## Locating a given Debye temperature among crystals of space group P4_2/mnm that contain oxygen

Among 11 crystals of space group P4_2/mnm that contain oxygen, a crystal with a Debye temperature of 740.9 K, to within 20.0 K, was sought. Candidates were calculated one after another with MACE-MPA-0, using MACE 0.3.16.

For each candidate, the volume per atom obtained in earlier calculations is listed in the table that follows.

\begin{tabular}{lr}
\hline
candidate & volume per atom (Å³) \\
\hline
Ta2ZnO6 & 11.9 \\
Be3B2O6 & 7.0 \\
Al2TeO6 & 9.9 \\
ZnO & 13.0 \\
NbO2 & 12.2 \\
CaTa2O6 & 13.0 \\
GeO2 & 9.7 \\
Ni2TeO6 & 10.8 \\
CaBi2O6 & 14.9 \\
HfO2 & 12.7 \\
CdBi2O6 & 14.7 \\
\hline
\end{tabular}

The choice of candidates was guided by earlier results for crystals of space group P4_2/mnm that contain oxygen, in which the Debye temperature was mostly lower where the volume per atom was larger.

Starting with CaTa2O6, the calculation gave 477.2 K.

To raise the result, a candidate with a smaller volume per atom was selected, namely GeO2 (9.7 Å³). It gave 721.4 K.

With this result the search was complete, as the crystal met the target.